Tuning the density of Ta7Fe6 (R-3m) by biaxial strain in the (0001) plane

The question for this entry: at which biaxial strain in the (0001) plane does the density of Ta7Fe6 (R-3m) reach 13.80 g/cm³, within 0.01 g/cm³? We answer it with CHGNet 0.3.0 calculations in the chgnet package. Calculations can be done at -0.8, 0, +0.8 and +1.6 %, and at no other setting.

The first run, at 0 %, gives 13.95 g/cm³. Our last value was too high, and since stretching a crystal usually lowers its density, we know where to look next. The run at +1.6 % gives 13.80 g/cm³. This is within the tolerance, and the search is complete after two runs.